At which biaxial strain in the (11-20) plane does the band gap of AlAgO2 (P6_3/mmc) reach 1.44 eV, within 0.02 eV? I ran WC calculations in FLEUR MaX-R8.1 to find out. The crystal structures were relaxed with r2SCAN beforehand. The runs are limited to the following settings: -1.5, -0.75, 0, +0.75 and +1.5 %.

Starting point 0 %, result 1.48 eV.
That's too high, and one run doesn't show which way to go, so the next is at -0.75 %. It gives 1.55 eV.
A straight line through the last two runs reaches the target at about +0.43 %. The nearest available setting is +0.75 %, which gives 1.39 eV.
Between 0 % and +0.75 % there is no other setting, and the target of 1.44 eV sits between their results. Neither is within the tolerance. The nearer one is 0 %, giving 1.48 eV. Drawing a straight line between the two gives about +0.33 % for the target.

Below is the full list of runs, in the order I made them.

```
strain (%)  band gap (eV)
0                    1.48
-0.75                1.55
0.75                 1.39
```